This section searches 11 crystals that contain bismuth for a band gap of 3.26 eV within 0.09 eV. Each candidate is calculated in turn with HSE06@PBE in GPAW 26.7.0. For the structures, we rely on a prior relaxation with PBE. Each candidate comes with a known mean atomic mass, collected in the table below.

```
candidate      structure  mean atomic mass (u)
BaNaZrBiO6        P4/nmm                 55.65
KZr2BiO6            Pmm2                 52.65
Sn4BiSb3O14         R-3m                 57.87
Al4BiSb2As         I-42m                 79.42
RbZr2BiO6         P4/mmm                 57.29
LiSn2BiO6         P4/mmm                 54.93
Cs4NbBiBr9Cl3         Cm                 92.17
Bi3AsO7              P-1                 73.99
LaGa2BiO6         P4/mmm                 58.33
BiSbS3            Pmc2_1                 85.38
Y2BiSbO7            Imma                 56.41
```

For crystals that contain bismuth, earlier results link a higher mean atomic mass to a mostly smaller band gap, and the search relies on this link.

The search starts at Al4BiSb2As, whose band gap is 1.26 eV. We continue with KZr2BiO6, whose mean atomic mass is lower at 52.65 u, because the last result is too low. This yields 4.77 eV. We continue with Bi3AsO7, whose mean atomic mass is higher at 73.99 u, because the last result is too high. This yields 3.21 eV. This crystal is the one the search looks for, so it ends here.